The aim is to find the thickness of a film with (110) faces at which InN (zinc blende) has an electron affinity of 4.848 eV, within 0.030 eV. Each run is a revTPSS calculation in VASP 6.6.1. The structures were relaxed with a different method, PBEsol, before these calculations. Runs can only be done at 3.5, 7.1, 10.6 and 14.1 Å.

At 7.1 Å, the first value is 4.582 eV. The result is too low, but a single run does not show the direction. The next run, at 10.6 Å, gives 4.744 eV. The direction was right, but the step was too short. Going further to 14.1 Å gives 4.836 eV. That meets the target within the tolerance, so the search finishes with three runs.